# Finding a crystal with a given defect formation energy among lead vacancies in crystals that contain selenium

Exercise: which of 13 lead vacancies in crystals that contain selenium has a defect formation energy of 1.549 eV, within 0.030 eV? The defect formation energy is calculated with PBEsol in VASP, one candidate at a time.

Each candidate's maximum shift of a host atom is known from earlier calculations and is shown in the table.

| candidate | crystal structure | defect | max. shift of a host atom (Å) |
|---|---|---|---|
| Sn2PbTe2Se | P3m1 | Pb vacancy, cell of 23 atoms | 0.22 |
| MgPb3Te2Se2 | R-3m | Pb vacancy (next to 6 Te), cell of 31 atoms | 0.29 |
| SnPb3Se4 | Pm-3m | Pb vacancy, cell of 31 atoms | 0.08 |
| Sn2Pb3Se2S3 | R3m | Pb vacancy (site 2 of 3), cell of 29 atoms | 0.23 |
| CdPbTeSe | R3m | Pb vacancy, +3% biaxial strain in the (0001) plane, cell of 27 atoms | 0.22 |
| CdPbSe2 | R-3m | Pb vacancy, cell of 27 atoms | 0.10 |
| SnPb4Te3Se2 | R3m | Pb vacancy (site 2 of 4), cell of 29 atoms | 0.19 |
| PbSe | rock salt | Pb vacancy, cell of 31 atoms | 0.07 |
| Sn2Pb3Te4Se | R3m | Pb vacancy (site 2 of 3), cell of 29 atoms | 0.14 |
| Pb2TeSe | P4mm | Pb vacancy (next to 4 Se and 2 Te), cell of 31 atoms | 0.19 |
| SnPb2Se3 | P-3m1 | Pb vacancy, cell of 23 atoms | 0.19 |
| Pb3SeS2 | P-3m1 | Pb vacancy (next to 3 S and 3 Se), cell of 23 atoms | 0.13 |
| SnPb4TeSe4 | R3m | Pb vacancy (site 1 of 4), cell of 29 atoms | 0.20 |

Earlier results for lead vacancies in crystals that contain selenium show that those with a larger maximum shift of a host atom mostly have a lower defect formation energy. We use this to choose the next candidate. Start with the Pb vacancy in SnPb2Se3. Its defect formation energy is 1.503 eV. We are too low. A crystal with a smaller maximum shift of a host atom should help. The Pb vacancy in Pb3SeS2 has 0.13 Å and gives 2.261 eV. We are too high. A crystal with a larger maximum shift of a host atom should help. The Pb vacancy in Sn2Pb3Te4Se has 0.14 Å and gives 1.536 eV. This matches the target of 1.549 eV, so this crystal is the answer.